## The pressure at which CoNiRu2Si8 (R3m) attains a prescribed volume per atom

Calculations with MACE-MPA-0, carried out in MACE, are used to find the pressure at which CoNiRu2Si8 (R3m) has a volume per atom of 13.3 Å³, to within 0.1 Å³. At settings other than 0, 4, 8 and 12 GPa, no runs could be done.

Starting at 0 GPa, one obtains 14.2 Å³.
The current result is too high, and pressure lowers the volume per atom. This fixes the side on which the next setting is chosen. At 4 GPa the calculation gives 13.8 Å³.
Drawing a straight line through the two most recent results gives an estimate of about 9.0 GPa. At the nearest available setting, 8 GPa, the value is 13.6 Å³.
By a linear estimate based on the last two runs, the target lies at about 14.0 GPa. The next run is therefore at 12 GPa, with the result 13.3 Å³.
The result therefore agrees with the target of 13.3 Å³ within the tolerance, and no further run is needed.